### The density of crystals of two elements compared with a target value

Which of 11 crystals of two elements has a density of 15.4 g/cm³, within 0.4 g/cm³? The density is calculated with PBE in the unnamed code, one candidate at a time.

Before the search begins, the mean atomic mass is already available for every candidate, as shown below.

| candidate | mean atomic mass (u) |
|---|---|
| Sn3Br (P4/mmm) | 109 |
| BaTl (rock salt) | 171 |
| MgS (wurtzite) | 28 |
| Al6N (Cm) | 25 |
| MgB2 (P6/mmm) | 15 |
| Ag3B (P-6m2) | 84 |
| CaTi (P4/mmm) | 44 |
| WMo2 (CdI2 type) | 125 |
| PtRh2 (R-3m) | 134 |
| Ge2Sb (Pnnm) | 89 |
| Sc4Mo (Im-3m) | 55 |

For crystals of two elements, previous results suggest a simple guide: where the mean atomic mass is higher, the density is mostly higher as well. The candidates are picked with this in mind. First calculated is WMo2, and the result is 13.1 g/cm³. Since the result lies below the target, we turn to a crystal with a higher mean atomic mass. This is PtRh2, at 134 u, and it gives 15.2 g/cm³. The search ends with this crystal, after two runs.